### Pressure required for a given change in volume per atom of MoC (WC type)

The target is a change in volume per atom of -3.6 % for MoC (WC type), to within 0.2 %. The setting varied is pressure, and each run uses PBEsol in ABINIT. Runs exist for 5, 10, 15 and 20 GPa only.

A first calculation at 20 GPa returns -4.8 %. Too low a value at the very first setting, which lies at one end of the range, leaves settings on one side only. Of these, 15 GPa is tried next and gives -3.7 %. The run at 15 GPa gives -3.7 %, which meets the target. In total two runs were needed.